Which of the 11 crystals of space group P-6m2 has an elastic constant C33 of 147 GPa, within 20 GPa? We calculate the elastic constant C33 of one candidate after another with PET-OMAD-S in UPET.

Earlier calculations provide the mean nearest-neighbour distance for each of the candidates, which we collect in the table below.

```
candidate,mean nearest-neighbour distance (Å)
LaScO3,2.20
Al3Ag,2.80
Ga2CuSiN4,1.89
TaNb2C3,2.25
ZrHfTiN3,2.20
NiRu2Mo,2.59
Sc2Zn2P2C,2.23
V6GeSn,2.59
Ba2Hf2P3Cl3,2.72
Mg6GaSb,3.07
HfTi7S8,2.45
```

Earlier results for crystals of space group P-6m2 show that those with a larger mean nearest-neighbour distance mostly have a lower elastic constant C33, and we use this to guide the choice of the next candidate. The first candidate is NiRu2Mo, whose elastic constant C33 comes out at 479 GPa. The result is too high, so we pick Mg6GaSb, which has a larger mean nearest-neighbour distance of 3.07 Å. Its calculation gives 65 GPa. As this falls short, the next choice is Al3Ag, whose mean nearest-neighbour distance of 2.80 Å is smaller, and its result is 137 GPa. The search is thus finished after three runs, since this crystal is the one we set out to find.